The aim is a volume per atom of 13.155 Å³ (within 0.100 Å³) among 11 crystals of space group P-3m1 that contain palladium. EAM calculations in LAMMPS 22 Jul 2025 treat one candidate at a time. Below, the candidates are listed with their known mean atomic mass.

```json
[
  {"candidate": "Pd2Pt", "mean atomic mass (u)": 136},
  {"candidate": "FePd", "mean atomic mass (u)": 81},
  {"candidate": "PdPt2", "mean atomic mass (u)": 166},
  {"candidate": "PdPt", "mean atomic mass (u)": 151},
  {"candidate": "Co3Pd2", "mean atomic mass (u)": 78},
  {"candidate": "Cu2Pd", "mean atomic mass (u)": 78},
  {"candidate": "Co3Pd", "mean atomic mass (u)": 71},
  {"candidate": "Ni2Pd", "mean atomic mass (u)": 75},
  {"candidate": "NiPd", "mean atomic mass (u)": 83},
  {"candidate": "Fe2Pd", "mean atomic mass (u)": 73},
  {"candidate": "FeNi4Pd", "mean atomic mass (u)": 66}
]
```

Guided by earlier results for crystals of space group P-3m1 that contain palladium, in which a higher mean atomic mass mostly accompanies a larger volume per atom, the search picks candidates accordingly.

1. For PdPt2, the first candidate, the calculated volume per atom is 14.862 Å³.
2. A lower mean atomic mass is needed, and NiPd (83 u) is calculated next, returning 13.153 Å³.

This identifies the crystal sought, which concludes the search.